**Finding the biaxial strain in the (110) plane that gives Y3InC (Pm-3m) the wanted in-plane stress**

At which biaxial strain in the (110) plane does Y3InC (Pm-3m) have an in-plane stress of 2.38 GPa? We accept a deviation of 0.50 GPa. The calculations use r2SCAN in GPAW 26.7.0. You can run the calculation at -2.4, -1.2, +1.2 and +2.4 %, but at no other setting.

We start at +2.4 %. The result is 4.33 GPa. So far the result is too high. We use a known fact here: more stretching needs more tensile stress. This points to +1.2 %, which gives 2.28 GPa. This is within the tolerance, so the search ends. An interpolation between the runs puts exactly 2.38 GPa at about +1.26 %.